Biaxial strain in the (0001) plane and the mean nearest-neighbour distance of CrGeTe3 (R-3)

Calculations with PBE+D3(BJ), performed in GPAW, are used to determine the biaxial strain in the (0001) plane at which CrGeTe3 (R-3) attains a mean nearest-neighbour distance of 2.5823 Å, within 0.0020 Å. Calculations can be carried out only at the following settings: -2, -1, 0, +1 and +2 %.

The initial run is made at 0 % and gives 2.5903 Å. At this stage the result was too high. It is known that stretching a crystal usually moves its atoms apart. Accordingly, the search moved to -1 %, where the calculated value was 2.5824 Å. As this is within the tolerance of the target value, no further runs were made. The search required two runs.